Finding the pressure that gives MgZnO2 (P3m1) a desired maximum zone-centre phonon frequency without LO shift

Suppose we need the maximum zone-centre phonon frequency without LO shift of MgZnO2 (P3m1) to be 608.09 cm⁻¹, within 5.00 cm⁻¹. Calculations with r2SCAN in the unnamed code tell us which pressure achieves this. Calculations are available only at the following settings: 0, 5, 10 and 15 GPa.

A first calculation at 0 GPa yields 541.16 cm⁻¹. The opening run was placed at the edge of the range of settings. Its result fell short of the target, which leaves only the settings on one side to explore. Moving to 5 GPa gives 574.42 cm⁻¹. Drawing a straight line through the two most recent results, the target lies at roughly 10.1 GPa. At the nearest setting, 10 GPa, the result is 605.83 cm⁻¹. This is within the tolerance, so the search ends here after three runs.